At which pressure does the density of Ru (hcp) reach 12.29 g/cm³? We allow a tolerance of 0.02 g/cm³ and find the answer with MACE-MPA-0 calculations in MACE 0.3.16. The settings available to us are limited to 0, 4, 8, 12 and 16 GPa, so the search has to stay within these values.

The first run, at 0 GPa, gives 12.10 g/cm³. Let us use what we know from physics. The current value is too low, and pressure raises the density. That points us toward 4 GPa, and the calculation gives 12.24 g/cm³.

We moved in the right direction, but not far enough. So we go on to 8 GPa and get 12.36 g/cm³. The search stops here with no match. A straight line between the results for 4 GPa and 8 GPa reaches 12.29 g/cm³ at about 5.7 GPa, but those two neighbouring settings are the nearest we can use, and neither result is within the tolerance. The closer one is 4 GPa, at 12.24 g/cm³.